### Finding the biaxial strain in the (001) plane that gives YFe2Ge2 (I4/mmm) a chosen maximum atomic spin moment

Our task is to find the biaxial strain in the (001) plane at which YFe2Ge2 (I4/mmm) has a maximum atomic spin moment of 0.197 μB, within 0.030 μB. Calculations with PBEsol, run in VASP, will answer it. We can carry out runs at 0, +0.75, +1.5 and +2.25 % and at no other settings.

The first run, at 0 %, gives 0.555 μB. An extreme setting was used first, and it produced a value above what we want. The search can only go one way from there. The next run, with +1.5 %, gives 0.182 μB. This result lies within the tolerance, which completes the search.